We calculate the mean nearest-neighbour distance of MnCr2O4 (I4_1md) with PBEsol in VASP at several values of the biaxial strain in the (100) plane, and stop when it reaches 1.997 Å within 0.001 Å. We restrict the search to -1.5, 0, +1.5 and +3 %, since the setup allows runs at these settings only.

At 0 %, the first calculation yields 1.981 Å. The last run leaves the value too low. It is known that stretching a crystal usually moves its atoms apart. Accordingly, the next run takes +1.5 %, giving 1.989 Å. The last two runs define a straight line that meets the target at roughly +3.0 %. We take +3 %, the nearest available setting, and obtain 1.997 Å. That meets the tolerance, and the search for 1.997 Å ends here.